NaH (rock salt): mean nearest-neighbour distance against share of Na replaced by Rb

This search varies the share of Na replaced by Rb for NaH (rock salt). The target is a mean nearest-neighbour distance of 3.024 Å, give or take 0.030 Å. The calculations use PBE in Quantum ESPRESSO 7.5. Calculations can be done for 0, 25, 50, 75 and 100 % and for no other setting.

The search begins with a run at 25 %, which gives 2.633 Å.

The value is below the target. The direction is not yet known, so a second run follows at 75 %. It gives 2.910 Å.

By a linear estimate, the target lies at about 96 %. The next run is at 100 %, the nearest available setting. It yields 3.015 Å.

The result lies within the tolerance. No further runs are needed.